This section records a search among 10 crystals that contain bromine for one with an elastic constant C12 of 43.83 GPa, with a tolerance of 1.00 GPa. Candidates are calculated one after another with MACE-MPA-0 using MACE 0.3.16.

For each candidate, the formation energy is already known from previous calculations and is tabulated below.

```
candidate,formation energy (eV/atom)
LaYBr3Cl3 (P-6),-2.28
Zn2SbBr (R-3m),-0.19
Rb2K2Br2O (I4/mmm),-1.57
Mg2PBr (R-3m),-0.97
K2Na2Br2O (I4/mmm),-1.50
Cs4SnPb3Br12 (Im-3m),-1.44
CsGeI2Br (P4/mmm),-1.07
Mg2SbBr (R-3m),-0.71
Mg2AsBr (R-3m),-0.92
Mg2BiBr (R-3m),-0.58
```

In earlier results for crystals that contain bromine, a higher elastic constant C12 was mostly found where the formation energy was higher. This relation, limited to crystals that contain bromine, is used to select candidates.

The search starts with LaYBr3Cl3, which gives 11.91 GPa.

The result is below the target, which points to a crystal with a higher formation energy. Mg2PBr, whose formation energy is -0.97 eV/atom, gives 36.01 GPa.

A linear estimate based on the last two results puts the required formation energy at about -0.54 eV/atom. The nearest candidate left is Mg2BiBr, with -0.58 eV/atom, and the calculation gives 35.31 GPa.

The value for Mg2BiBr departs from the target, contrary to expectation from its formation energy. Other factors play a part, and the search proceeds. Since the result falls short of the target, Zn2SbBr is chosen next for its higher formation energy of -0.19 eV/atom. Its value is 43.45 GPa.

This crystal matches the target within the tolerance and is the one sought.